# Locating a crystal with a specified volume per atom among crystals of space group Cm

Among 12 crystals of space group Cm, we look for one whose volume per atom lies within 1.000 Å³ of 16.345 Å³. The calculations use UPET 0.3.1 at the PET-OMAD-S level, one candidate at a time. For all candidates, the mean atomic mass is available in advance:

```
candidate      mean atomic mass (u)
Mg3ZnSeS3                      39.2
Zn2Cd3Se2S3                    72.2
LiSbSe2                        71.7
Pb2Bi2Te5                     163.4
AlGa3AsP3                      50.5
MgVSbO6                        32.6
Pb4IBr7                       126.3
AlGa3B2P6                      37.0
Sc3SbTe5Se                     97.4
Al3BN4                         18.5
Ge3Sn3Te3SeS2                  91.7
ZrHf2TiN4                      69.0
```

The search draws on a trend seen in earlier results for crystals of space group Cm, where a higher mean atomic mass mostly comes with a larger volume per atom.

We begin with Pb4IBr7, which gives 36.980 Å³. Since the value is too high, MgVSbO6 is tried next because of its lower mean atomic mass of 32.6 u. Its result is 11.691 Å³. From the last two results, a linear estimate places the target at about 49.8 u in mean atomic mass. Among those left, AlGa3AsP3 is nearest, with 50.5 u, and returns 20.802 Å³. A linear estimate from the last two results suggests a mean atomic mass of roughly 41.7 u. The nearest remaining candidate is Mg3ZnSeS3, at 39.2 u, which yields 22.538 Å³. The result for Mg3ZnSeS3 moved away from the target, contrary to the rule of thumb, so the mean atomic mass does not determine the outcome on its own. The search continues. Since the value is too high, AlGa3B2P6 is tried next because of its lower mean atomic mass of 37.0 u. Its result is 16.930 Å³. With this result inside the tolerance, the crystal sought has been found.